# Finding the pressure that gives MnPt3 (Cu3Au type) the wanted maximum atomic spin moment

Problem: at which pressure does the maximum atomic spin moment of MnPt3 (Cu3Au type) reach 3.357 μB, to within 0.005 μB? We answer this with LDA calculations in GPAW. Keep in mind that calculations are available only at 0, 3, 6 and 12 GPa, so the answer has to be one of these settings.

The first run, at 0 GPa, gives 3.447 μB.
Result of the first run, at an extreme setting: too high. Settings on one side are therefore excluded, and 6 GPa is run next. It gives 3.399 μB.
From the last two runs, a linear estimate gives roughly 11.2 GPa. The closest available choice is 12 GPa, where we find 3.356 μB.
This is within the tolerance, so the search stops here.